## A crystal with a set band gap, sought among crystals that contain barium

Using PBEsol in GPAW, we calculate the band gap of one candidate after another from 10 crystals that contain barium until one comes within 0.200 eV of 4.086 eV.

The candidates, with their known mean atomic mass, are listed in the following table.

| candidate | mean atomic mass (u) |
|---|---|
| Ba2HfPbO6 (Fm-3m) | 75.63 |
| Ba2SrTi3O9 (Pm) | 43.32 |
| RbKBa6 (P-6m2) | 118.57 |
| BaHfP2O8 (P-3m1) | 42.15 |
| BaCaMgTeO6 (F-43m) | 42.53 |
| BaCaGe2H4O8 (I-4) | 28.42 |
| BaAg2AsP (I4mm) | 91.79 |
| BaTe3 (P-42_1m) | 130.03 |
| BaSiGe (I4_1md) | 79.35 |
| BaZrPt4 (F-43m) | 168.15 |

Among crystals that contain barium, a higher mean atomic mass has mostly gone together with a smaller band gap in earlier results, and this is used to choose among the candidates.

Starting with BaCaMgTeO6, we obtain a band gap of 2.491 eV. The result is below the target. We therefore move to a lower mean atomic mass and take BaCaGe2H4O8 (28.42 u), which gives 4.175 eV. This is the crystal that was sought, so the search stops after two runs.